### Searching crystals that contain carbon for a chosen formation energy

One by one, 17 crystals that contain carbon are calculated with PBEsol in the unnamed plane-wave code, with the goal of finding a formation energy of -0.924 eV/atom within 0.060 eV/atom. Each candidate's volume per atom is known from earlier calculations. These values are shown below.

```
candidate             volume per atom (Å³)
CdHgC2N4 (R-3m)                     13.431
VWSiC (Pmm2)                        12.281
Ti4VC5 (R-3m)                        9.635
Li2Co3Ni3C2 (P-4m2)                 10.015
YGaCO (P6_3mc)                      13.457
TaGeC2 (R3m)                        13.072
Si9GeC2 (Cm)                        16.409
VMo2SiC4 (P3m1)                     11.646
Hf2WCN2 (P3m1)                      11.232
VW3CN3 (P3m1)                        9.748
V2AlC (R3m)                         11.690
ScGa3C3 (P-6m2)                     13.737
Mo3P2C (R32)                        12.834
NiPbC (half-Heusler)                15.210
TiWCN (P4/mmm)                       9.809
HfTiTa2Nb2C6 (P3m1)                 10.998
HfTi3C4 (P4/mmm)                    10.543
```

For crystals that contain carbon, earlier results indicate that the formation energy is mostly higher where the volume per atom is larger. This relation helps in choosing which candidate to try.

A first calculation on V2AlC yields -0.571 eV/atom. This is too high, so a crystal with a smaller volume per atom is chosen next: HfTiTa2Nb2C6, with a volume per atom of 10.998 Å³. It gives -0.784 eV/atom. Drawing a straight line through the two most recent results, the target corresponds to a volume per atom of roughly 10.543 Å³. Of the candidates left, HfTi3C4 (10.543 Å³) is nearest, and its result is -0.899 eV/atom. That crystal meets the target within the tolerance, so the search concludes here, having taken three runs.